Screening crystals of three elements for a target transverse speed of sound

Which of 13 crystals of three elements has a transverse speed of sound of 1.624 km/s within 0.040 km/s? The transverse speed of sound is calculated with EAM in LAMMPS, one candidate at a time.

Values of volume per atom for all candidates, taken from earlier calculations, are as follows.

```
candidate  structure  volume per atom (Å³)
Al2Ni5Pt        R-3m                  12.4
Co2NiPt         C2/m                  11.7
Co3Ni2Ag       P-3m1                  12.3
Fe6CoPt         R-3m                  11.5
Cu2AgPt         Pmm2                  13.6
FeCo2Pd         P2/m                  12.4
Fe2Ni5Pd      I4/mmm                  11.7
FeNi2Pd         Pmm2                  12.2
Ni12Pd2Pt       C2/m                  11.8
TiCu4W         F-43m                  13.2
Au2PdPt         P2/m                  15.8
CoCu2Ag         R-3m                  13.4
CoCu2Ag        P-6m2                  13.3
```

Among crystals of three elements, a larger volume per atom has mostly gone with a lower transverse speed of sound in earlier results. The choice is guided by this.

The first candidate, CoCu2Ag (P-6m2), gives 1.836 km/s. The value exceeds the target, so Cu2AgPt, with a larger volume per atom of 13.6 Å³, comes next and gives 1.615 km/s. This crystal matches the target of 1.624 km/s within tolerance and is the one sought, found after two runs.